Which of 13 films that contain calcium has a work function of 2.85 eV, within 0.08 eV? We compute the work function one candidate at a time with PBEsol in the unnamed code. Below are the mean nearest-neighbour distances of the candidates, as found in earlier calculations.

| candidate | crystal structure | film | mean nearest-neighbour distance (Å) |
|---|---|---|---|
| CaRuO3(100) | Pnma | 11.1 Å | 2.01 |
| Ca5Zn4Co6Si10(100) | – | 10 Å, Zn at the surface | 2.43 |
| CaSb2(100) | Cmcm | 11.4 Å | 3.06 |
| Ba2Sr6Ca(10-11) | – | 10 Å, Ca at the surface | 3.96 |
| Ca3Ag3SbAs2(10-10) | P-62m | 18.7 Å | 2.79 |
| CaLa2Lu3(11-20) | – | 11 Å, Ca at the surface | 3.34 |
| Ca4Bi2O(100) | I4/mmm | 11.7 Å | 2.67 |
| Sr2Ca2Bi2O(100) | Imm2 | 7.2 Å | 2.69 |
| CaMgSi2Ge2(11-20) | R3m | 3.8 Å | 2.53 |
| CaGaIn(10-10) | – | 8 Å, In at the surface | 2.90 |
| Ca2Mg3Cu20P10(001) | – | 9 Å, Ca at the surface | 2.31 |
| Ca4As2O(100) | I4/mmm | 6.7 Å | 2.55 |
| CaRu4Sn6(001) | I-42m | 14.7 Å | 2.66 |

Among films that contain calcium, a larger mean nearest-neighbour distance has mostly gone with a smaller work function in earlier results. The choice follows this.

For Sr2Ca2Bi2O(100), the first candidate, the result is 3.33 eV. Too high. Next is CaSb2(100), with the larger mean nearest-neighbour distance of 3.06 Å, giving 3.74 eV. CaSb2(100) took the value further from the target despite its mean nearest-neighbour distance, so the rule of thumb has limits here. We continue. Since the value is too high, we pick CaLa2Lu3(11-20) with its larger mean nearest-neighbour distance (3.34 Å) and obtain 2.84 eV. That is within tolerance. This crystal is the one looked for, and the search ends.